### Searching crystals of two elements for a given elastic constant C12

The task is to find, among 12 crystals of two elements, a crystal with an elastic constant C12 of 147 GPa within 5 GPa. We use WC in SIESTA and treat the candidates one by one.

The table below lists the volume per atom for every candidate, taken from earlier calculations.

```
candidate             volume per atom (Å³)
NbAs (I4_1md)                         17.5
Al2S3 (R-3c)                          17.4
ZnSe (P4_2/mnm)                       24.3
Li3As (P6_3/mmc)                      16.2
GaP (zinc blende)                     20.5
ZrO2 (P4_2/nmc)                       11.1
Cu2Pt (antifluorite)                  15.6
AgI (zinc blende)                     33.6
In2O (Pn-3m)                          22.0
LaS (rock salt)                       24.8
HgSe (zinc blende)                    29.8
CdTe (rock salt)                      26.7
```

The choice of the next candidate follows a trend seen in earlier results for crystals of two elements: a larger volume per atom mostly comes with a lower elastic constant C12.

1. We take GaP first and obtain an elastic constant C12 of 59 GPa.
2. Too low a value calls for a smaller volume per atom. With 11.1 Å³, ZrO2 fits, and its calculation yields 229 GPa.
3. The last two results, joined by a straight line, point to a volume per atom of about 15.6 Å³. Of the candidates left, Cu2Pt (15.6 Å³) comes closest, and its calculation returns 149 GPa.

The crystal therefore satisfies the condition, and the search stops here.